**Selecting from crystals that contain lead by band gap**

Given 8 crystals that contain lead, we look for one whose band gap equals 2.58 eV within 0.08 eV, calculating candidates one by one with PBE0 in VASP 6.6.1. These calculations start from structures relaxed with PBEsol. The table lists the known mean atomic mass of every candidate.

| candidate | mean atomic mass (u) |
|---|---|
| ZrPbBi2O6 (Pmm2) | 81.24 |
| TiPbBi2O6 (Pmm2) | 76.90 |
| HgPbTe2 (P6_3mc) | 165.75 |
| NaPb2BiO6 (P4mm) | 74.24 |
| HfPbBi2O6 (Pmm2) | 89.96 |
| SrTi2PbO6 (Pmm2) | 48.65 |
| HfTiPb2O6 (Pmm2) | 73.68 |
| SnPbO3 (cubic perovskite) | 74.78 |

For crystals that contain lead, earlier results indicate that the band gap is mostly smaller where the mean atomic mass is higher. The choice of candidates follows this trend.

1. For HfTiPb2O6, the first candidate, the calculation gives 4.31 eV.
2. This result is too high. A crystal with a higher mean atomic mass is tried next. That is HgPbTe2, with a mean atomic mass of 165.75 u. It gives 1.51 eV.
3. This is too low, so a crystal with a lower mean atomic mass is tried next: HfPbBi2O6, whose mean atomic mass is 89.96 u. It gives 2.51 eV.

Since this agrees with the target 2.58 eV, the crystal sought has been found.